### Searching crystals that contain sodium for a given volume per atom

Using PBE in GPAW, we calculate the volume per atom of 10 crystals that contain sodium one after the other until one reaches 28.2 Å³ within 0.5 Å³. We know the mean atomic mass of all candidates in advance, as the table below shows.

| candidate | structure | mean atomic mass (u) |
|---|---|---|
| Na2MoSnO6 | R-3 | 35.66 |
| NaCuTe | P4/nmm | 71.38 |
| NaGaTeSe | P4/mmm | 74.82 |
| NaLiS2 | P-6m2 | 23.51 |
| NaBi3 | Cu3Au type | 162.48 |
| NaLiIn2Te2 | P-3m1 | 85.80 |
| NaSi | CsCl type | 25.54 |
| NaCl | rock salt | 29.22 |
| NaS | zinc blende | 27.52 |
| KNa2Te3 | P-62m | 77.98 |

For crystals that contain sodium, previous results indicate that mean atomic mass and volume per atom mostly rise together, so that a higher mean atomic mass points to a larger volume per atom. This serves as a guide in the search.

We take NaS first and obtain a volume per atom of 31.9 Å³. We are above the target and move to NaLiS2, whose mean atomic mass of 23.51 u is lower. This gives 19.8 Å³. This result is too low, so we turn to a crystal with a higher mean atomic mass: NaSi, whose mean atomic mass is 25.54 u. It gives 20.5 Å³. This search does not reach its target of 28.2 Å³. After three runs, the results and the guiding rule confine the mean atomic mass of the wanted crystal to values between 25.54 u and 27.52 u, a range that no untried candidate occupies. The value nearest to it is 31.9 Å³, obtained for NaS.